At what biaxial strain in the (001) plane does the mean nearest-neighbour distance of Sr2HfTiO6 (Amm2) come to 2.0849 Å, within 0.0007 Å? This is settled by calculations with r2SCAN in VASP. Runs could be performed at -0.75, 0, +0.75 and +1.5 % and at no other settings.

At +0.75 %, the first run yields 2.0952 Å.

The result is too high, and because stretching a crystal usually moves its atoms apart, the search moves to -0.75 %, where the value is 2.0854 Å.

This lies within the tolerance, and the search ends after two runs.